## Which of the crystals of space group P4mm reaches the wanted minimum optical phonon frequency

We search 10 crystals of space group P4mm for a minimum optical phonon frequency of 18.1 cm⁻¹ within 4.0 cm⁻¹, running PBEsol in VASP for one candidate after another. Earlier calculations give the following values of bulk modulus for the candidates.

| candidate | bulk modulus (GPa) |
|---|---|
| GaInSbP | 49.8 |
| ZnIrRuSn | 213.3 |
| Ti2CuAu | 154.8 |
| CuAgIrRu | 214.3 |
| SrHfSb2Te2 | 59.0 |
| TaAlCoRu | 225.4 |
| MnFeNiPt | 197.2 |
| ScAl2InN4 | 207.4 |
| TiAlIrRu | 240.4 |
| NbAlRhRu | 229.2 |

Earlier results for crystals of space group P4mm show that those with a higher bulk modulus mostly have a higher minimum optical phonon frequency. This guides the choice of the next candidate. For SrHfSb2Te2, the first candidate, the calculated minimum optical phonon frequency is 51.2 cm⁻¹. The result is above the target. We move to a lower bulk modulus and try GaInSbP (49.8 GPa), which gives 19.7 cm⁻¹. This crystal meets the target of 18.1 cm⁻¹ within tolerance, so the search stops.